Screening crystals that contain indium by maximum zone-centre phonon frequency without LO shift

The search looks among 12 crystals that contain indium for one with a maximum zone-centre phonon frequency without LO shift of 660.3 cm⁻¹ ± 20.0 cm⁻¹. Candidates are calculated one by one with SevenNet-0 in SevenNet 0.13.0. For each candidate, the bulk modulus is known from earlier calculations:

| candidate | bulk modulus (GPa) |
|---|---|
| AlInSbAs (P3m1) | 48.23 |
| Ba3InO (Pm-3m) | 42.04 |
| Al3GaIn2N6 (Cm) | 170.11 |
| AlGa3In2P6 (P3m1) | 68.24 |
| InCo2Ni (I4/mmm) | 148.78 |
| In3SbO6 (R3) | 119.20 |
| Li3In (Cu3Au type) | 23.82 |
| La2AlInO6 (R-3) | 148.24 |
| Al2Ga3InN6 (P3m1) | 175.07 |
| MgIn2N2F2 (F-43m) | 78.76 |
| InN (zinc blende) | 115.74 |
| LuGaIn2 (P4/mmm) | 53.27 |

The search draws on a trend seen earlier for crystals that contain indium: a higher bulk modulus mostly comes with a higher maximum zone-centre phonon frequency without LO shift.

We start with In3SbO6: 547.0 cm⁻¹.

Since the value is below the target, the next candidate has a higher bulk modulus: La2AlInO6 at 148.24 GPa, giving 668.3 cm⁻¹.

This crystal meets the target of 660.3 cm⁻¹, and the search stops here.